Target volume per atom for AlGa4In3As8 (Pm), varying the biaxial strain in the (001) plane

For AlGa4In3As8 (Pm), the biaxial strain in the (001) plane is varied until the volume per atom is 25.1 Å³ within 0.1 Å³. Each run is a PET-OMat-S calculation in UPET. Calculations are available at -2, -1, 0, +1 and +2 % and at no other settings.

Starting at +2 %: 26.6 Å³. Stretching a crystal usually gives it more volume. With the current value too high, that points to +1 %, which gives 26.2 Å³.

A linear estimate from the last two runs points to about -1.7 %. The closest available setting, -2 %, gives 25.2 Å³. This is within the tolerance, so the search ends.